We want the biaxial strain in the (010) plane at which Al3In2P4N (Cm) has a minimum direct gap of 1.275 eV, give or take 0.030 eV. To find it we run SCAN calculations with VASP 6.6.1. The crystal structures were relaxed beforehand with PBEsol, and these calculations start from those structures. Keep in mind, though, that runs are possible at -2, -1, 0, +1 and +2 % and nowhere in between.

The first run is at 0 %, and it comes out at 1.132 eV. That is too low, and from a single run we can't tell which way to move, so the second run goes at +2 %. It gives 0.784 eV. A straight line through the last two runs reaches the target at about -0.8 %. The nearest setting we can use is -1 %, and it gives 1.269 eV. This lands close enough to 1.275 eV, so we are done after three runs.

Below, the runs we just went through are gathered into a single table, kept in the order they were done.

```
strain (%)  minimum direct gap (eV)
0                             1.132
2                             0.784
-1                            1.269
```